Among 11 crystals that contain nickel, we looked for a crystal with a volume per atom of 12.87 Å³, within 0.30 Å³. Each candidate was calculated separately with PBE+U in VASP.

The following table lists the mean atomic mass, already known for each candidate.

```json
[
  {"candidate": "Gd2In9Ni3 (Cmcm)", "mean atomic mass (u)": 109},
  {"candidate": "Li4Cr3Ni3O12 (F222)", "mean atomic mass (u)": 25},
  {"candidate": "LiNiAs2O7 (P2_1)", "mean atomic mass (u)": 30},
  {"candidate": "Li4Mn5Ni3O16 (Cm)", "mean atomic mass (u)": 26},
  {"candidate": "K2NiGeO4 (Pc)", "mean atomic mass (u)": 34},
  {"candidate": "Eu3Zn4Co5Ni3 (P6_3mc)", "mean atomic mass (u)": 79},
  {"candidate": "LiFe2Ni3O8 (R3m)", "mean atomic mass (u)": 30},
  {"candidate": "Gd2NiPtO6 (P2_1/c)", "mean atomic mass (u)": 66},
  {"candidate": "BaLaNi3O7 (Cm)", "mean atomic mass (u)": 47},
  {"candidate": "EuGaNi2 (Pnma)", "mean atomic mass (u)": 85},
  {"candidate": "NaTiNiF6 (P321)", "mean atomic mass (u)": 27}
]
```

Earlier results for crystals that contain nickel showed that those with a higher mean atomic mass mostly had a larger volume per atom, and this guided the choice of candidates.

EuGaNi2 was taken first, and its volume per atom came out at 17.86 Å³.

With the result too high, we chose BaLaNi3O7, whose mean atomic mass of 47 u was lower. Its calculation gave 15.05 Å³.

Because the last result was too high, LiNiAs2O7, with a lower mean atomic mass of 30 u, was calculated next and gave 13.03 Å³.

That result matched 12.87 Å³ within the tolerance, so the search stopped after three runs.